This entry tracks a search over biaxial strain in the (001) plane for Mo6C5 (C2/m). The target is a density of 8.46 g/cm³ within 0.02 g/cm³, and each run uses PET-MAD-S 1.6 in UPET. We can run at -0.8, 0, +0.8 and +1.6 %, with nothing in between.

At 0 %, the first calculation returns 8.41 g/cm³. Result too low at this point. It is known that stretching a crystal usually lowers its density. Following that, −0.8 % was tried and gave 8.49 g/cm³. Search ends without a match. The target of 8.46 g/cm³ lies between the results for −0.8 % and 0 %, which are neighbouring settings, but neither is within tolerance. Closest is −0.8 % at 8.49 g/cm³. A straight line between the two results reaches the target at about −0.50 %.